Finding the pressure that gives LaYO3 (P3m1) a chosen change in volume per atom

At which pressure does the change in volume per atom of LaYO3 (P3m1) reach -2.900 %, within 0.400 %? Calculations with PET-OMat-S in UPET 0.3.1 answer this. The available settings are 2.5, 5, 7.5 and 10 GPa, and no others can be run.

The search starts at 2.5 GPa. The result is -2.043 %. The first run used a setting at one end of the range, and its result was too high. Only settings on one side of it remain. The next run uses 7.5 GPa and gives -5.596 %. The results at 2.5 GPa and 7.5 GPa bracket the target. The next run is at 5 GPa, in between, and gives -3.895 %. The target of -2.900 % lies between the results for 2.5 GPa and 5 GPa, which are neighbouring settings. Neither result is within the tolerance. The closer one is 2.5 GPa, with -2.043 %. A straight line between the two results reaches the target at about 3.7 GPa.